**Crystals of two elements: search by maximum zone-centre phonon frequency without LO shift**

Problem: which of 9 crystals of two elements has a maximum zone-centre phonon frequency without LO shift of 309 cm⁻¹ within 20 cm⁻¹? The maximum zone-centre phonon frequency without LO shift is calculated one candidate at a time with HSE12s in the unnamed plane-wave code.

For each candidate, the mean nearest-neighbour distance is available from earlier calculations. The values are these:

| candidate | structure | mean nearest-neighbour distance (Å) |
|---|---|---|
| RuO2 | rutile | 1.89 |
| CoMo | CsCl type | 2.60 |
| RuSe2 | rutile | 2.41 |
| GaCu7 | Fm-3m | 2.60 |
| BaGe2 | CdI2 type | 2.84 |
| RuS2 | rutile | 2.29 |
| Ti2N | I4_1/amd | 2.03 |
| NiGe | Pnma | 2.32 |
| Zr2Ni | I4/mcm | 2.71 |

Earlier results for crystals of two elements show that those with a larger mean nearest-neighbour distance mostly have a lower maximum zone-centre phonon frequency without LO shift. This guides the choice of the next candidate.

1. The first run, on GaCu7, yields 227 cm⁻¹.
2. Since the value lies below the target, RuSe2 is chosen for its smaller mean nearest-neighbour distance of 2.41 Å. It yields 296 cm⁻¹.

This crystal is the one sought, and the search ends after two runs.